Searching crystals with the zinc-blende structure for a given minimum direct gap

The aim is to find, among 15 crystals with the zinc-blende structure, a crystal whose minimum direct gap is 3.16 eV, to within 0.20 eV. Candidates are calculated one after the other using HSE06@PBE in GPAW. All calculations start from structures that had already been relaxed with PBE. Below is the mean atomic mass of each candidate, known beforehand.

```
candidate,mean atomic mass (u)
AlP,28.98
BSb,66.28
SiSn,73.40
MgTe,75.95
GeC,42.32
AgBr,93.89
ZnO,40.69
MgSe,51.64
BP,20.89
RbF,52.23
TlI,165.64
KCl,37.27
BN,12.41
BAs,42.87
MgO,20.15
```

The choice here is guided by earlier results for crystals with the zinc-blende structure, where a higher mean atomic mass has mostly come with a smaller minimum direct gap.

The first candidate is MgSe, and its minimum direct gap comes out as 3.44 eV. Too high. Moving to a higher mean atomic mass, the next choice is RbF (52.23 u), which yields 7.00 eV. RbF breaks the rule of thumb, moving away from the target. So the mean atomic mass is only a rough guide, and the search goes on from here. Since the result is above the target, a crystal with a higher mean atomic mass comes next. AgBr, at 93.89 u, gives 2.41 eV. The last two results, joined by a straight line, suggest a mean atomic mass of about 87.08 u. Next is therefore MgTe, at 75.95 u, the nearest remaining candidate, giving 3.10 eV. MgTe comes in at 3.10 eV, which meets the target.